The aim of this search is to find which of 15 crystals that contain selenium has an electronic permittivity of 5.53, within 0.09. The electronic permittivity is calculated with r2SCAN in the unnamed plane-wave code for one candidate at a time. The minimum direct gap of each candidate, known from earlier calculations, is listed in the table below.

```
candidate       structure  minimum direct gap (eV)
Be3CdSeS3             R3m                     1.46
MgCdSe2               R3m                     1.86
BaSe            rock salt                     2.59
Na3SbSe4            I-43m                     1.44
LiGaSe2             I-42d                     2.70
MgCdSe2              P3m1                     1.91
Al2Ag2SeS3             C2                     2.32
Li2Se        antifluorite                     4.10
ZnCd3Se2S2           Cmm2                     1.36
ZnSe                  R3m                     1.90
Al2GeSe             I-42d                     1.73
Ag2H6SeSO10            P1                     2.32
Zn3CdSeS3              Cm                     2.08
ZnCdSeS              Pmm2                     1.46
LiAlSe2             I-42d                     3.54
```

For crystals that contain selenium, it is known from earlier results that the minimum direct gap and the electronic permittivity mostly move in opposite directions: those with a larger minimum direct gap tend to have a lower electronic permittivity. This served as a guide in choosing. For Zn3CdSeS3, the first candidate, the electronic permittivity is 5.63. With the result too high, Al2Ag2SeS3 is chosen next for its larger minimum direct gap of 2.32 eV. It gives 5.47. This crystal therefore meets the target of 5.53, and no further candidates need to be examined.